### Finding the pressure at which Sr2HfSnO6 (P4/mmm) reaches a target band gap

At which pressure does the band gap of Sr2HfSnO6 (P4/mmm) reach 2.44 eV, within 0.02 eV? This section answers the question with PBE calculations in CP2K 2026.2. Calculations are available only at 0, 1.5, 3 and 4.5 GPa.

The first run, at 0 GPa, gives 2.27 eV. A value that is too low at the extreme setting of the range leaves only one direction open. The search continued with 1.5 GPa and obtained 2.39 eV. The last step went in the right direction but not far enough, so the next run is made further on, at 4.5 GPa. It gives 2.61 eV. With the target bracketed by 1.5 GPa and 4.5 GPa, the next calculation uses 3 GPa, yielding 2.50 eV. No available setting meets the tolerance. The results for 1.5 GPa and 3 GPa, which are neighbours, bracket the target of 2.44 eV without reaching it. Of the two, 1.5 GPa comes closest at 2.39 eV. Linear interpolation places the target at about 2.2 GPa.